# Dependence of the density of CuSbF4 (Cmmm) on pressure

At which pressure does CuSbF4 (Cmmm) reach a density of 5.739 g/cm³, within 0.030 g/cm³? This is determined by calculations with LDA in CP2K. No runs are provided outside the set 0, 3, 6 and 12 GPa.

A first calculation at 6 GPa gives 5.441 g/cm³.

12 GPa is chosen next. The value so far is too low, and pressure raises the density. The run with 12 GPa gives 5.726 g/cm³. This is within the tolerance, and the search ends.